## Search over biaxial strain in the (0001) plane for a wanted volume per atom in GaIn5P6 (P3m1)

For GaIn5P6 (P3m1), find the biaxial strain in the (0001) plane that gives a volume per atom of 26.465 Å³, within 0.070 Å³. Method GFN1-xTB, program tblite 0.8.0. Choice of setting is restricted to -2, -1, 0, +1 and +2 %.

Run 1, at 0 %, gives 25.796 Å³. The value is too low. Since stretching a crystal usually gives it more volume, the next setting is +2 %, which gives 26.505 Å³. This is within tolerance, and the search ends after two runs.